**Which pressure gives ZrSiS4 (I4_1/amd) the minimum direct gap we want**

So for ZrSiS4 (I4_1/amd), we're looking for the pressure where the minimum direct gap comes out at 2.034 eV, within 0.006 eV. The runs are MS-B86bl, done in VASP 6.6.1. We can't pick any setting we like. We can run at 0, 1, 2 and 4 GPa, and only there.

First run: 4 GPa. Result: 2.127 eV. Too high at the extreme setting. So we can drop that end and look only the other way. 1 GPa is next. The result is 2.033 eV. That is within the tolerance. We stop here. For exactly 2.034 eV, interpolation between the runs gives about 1.03 GPa.